**Selecting from crystals of space group Pm-3m that contain chlorine by volume per atom**

The target is a volume per atom of 26.42 Å³ within 0.90 Å³. Candidates are 8 crystals of space group Pm-3m that contain chlorine, calculated successively with PBE in Quantum ESPRESSO. The mean atomic mass, already known, is listed for each candidate:

```
candidate  mean atomic mass (u)
Na4Br3Cl                  45.89
Cs3KCl4                   72.45
Rb4Br3Cl                  77.13
Na4HCl3                   24.91
NaLi3Cl4                  23.20
Li4Br3Cl                  37.87
Ca3PCl3                   36.79
K4Br3Cl                   53.94
```

Among crystals of space group Pm-3m that contain chlorine, a higher mean atomic mass has mostly gone with a larger volume per atom in earlier results, and this guides the search. First, Cs3KCl4 is calculated: 41.71 Å³. Too high. A lower mean atomic mass is needed, so Ca3PCl3 (mean atomic mass 36.79 u) is calculated, giving 26.56 Å³. This crystal is the one sought, and the search ends.